This search finds the pressure for which the minimum direct gap of GaInP2 (P3m1) equals 1.504 eV within 0.005 eV. Calculations: HSE06@PBE, GPAW. The relaxed structures come from PBEsol. The available settings are 0, 0.5, 1 and 1.5 GPa. No other settings can be run.

We start at 0 GPa. The result is 1.403 eV.

After a first run at the end of the range that came out too low, only one direction is left. 0.5 GPa gives 1.438 eV.

The linear estimate is about 1.44 GPa. We use 1.5 GPa, the nearest setting, and obtain 1.504 eV.

That is close enough to 1.504 eV. The search stops after three runs.